Out of 8 films that contain indium, which one has an ionisation energy of 6.964 eV, within 0.070 eV? We calculate ionisation energy one candidate at a time with HSE06@PBE in GPAW. The geometries come from an earlier relaxation with PBE. The table below collects the band gap of the candidates, as found in earlier calculations.

```
candidate            crystal structure                     film  band gap (eV)
LiInTe2(110)                     I-42d                    4.6 Å          2.367
GaIn2As3(11-20)                      –  11 Å, As at the surface          1.154
GaIn2P3(100)                     I-4m2                    6.1 Å          1.176
GaInAsP(11-20)                    P3m1                    6.2 Å          1.653
In2SbP(110)                          –   8 Å, Sb at the surface          1.188
AlIn2As3(100)                    I-4m2                    4.3 Å          2.194
Al5Ga5In5As9P6(010)                  –   10 Å, P at the surface          1.451
AlInS3(10-10)                      R-3                    7.3 Å          2.417
```

So to pick the next candidate, we lean on what earlier results show for films that contain indium: those with a larger band gap mostly have a higher ionisation energy.

We begin with Al5Ga5In5As9P6(010) and get an ionisation energy of 5.477 eV. Since the result is below the target, we pick AlInS3(10-10) with its larger band gap of 2.417 eV. That gives 7.102 eV. From a straight line through the last two results, the target sits at about 2.335 eV in band gap. Nearest of the remaining candidates is LiInTe2(110) (2.367 eV), which gives 6.011 eV. If you put the results so far next to the rule that guided the search, the window for band gap is 2.367 eV to 2.417 eV. That's where the crystal we're after should be. The trouble is that none of the remaining candidates lands there. Our nearest result is for AlInS3(10-10): 7.102 eV.